**Lattice parameter c of K2Li2AsBr (R3m) against pressure, aiming for a target value**

For K2Li2AsBr (R3m), at which pressure does the lattice parameter c come to 26.153 Å within 0.060 Å? This is settled by r2SCAN calculations in the unnamed code. For reference, the available settings are 0, 0.5, 1 and 2 GPa, and no others.

First run at 1 GPa: 25.814 Å. Because pressure usually shortens the lattice parameters, and the current value is too low, 0 GPa is the setting to try next. It gives 26.469 Å. By a linear estimate the target sits at about 0.48 GPa, so the next run is at the nearest available setting, 0.5 GPa. Result: 26.119 Å. That is near enough to 26.153 Å. Search finished after three runs.